On the strain along [001] under uniaxial stress needed for a given maximum zone-centre phonon frequency without LO shift in NiRuSi2 (P2_1)

Which strain along [001] under uniaxial stress gives NiRuSi2 (P2_1) a maximum zone-centre phonon frequency without LO shift of 376 cm⁻¹, within 1 cm⁻¹, is determined here by calculations with MACE-MPA-0 in MACE 0.3.16. Runs could be performed at -3, -2, -1 and 0 % and at no other settings.

To begin with, a run at 0 % gives 373 cm⁻¹.

With the first run placed at the extreme end of the range and its result too low, the search could only move in one direction. -1 % was therefore tried next, giving 376 cm⁻¹.

The result falls within the tolerance, which concluded the search.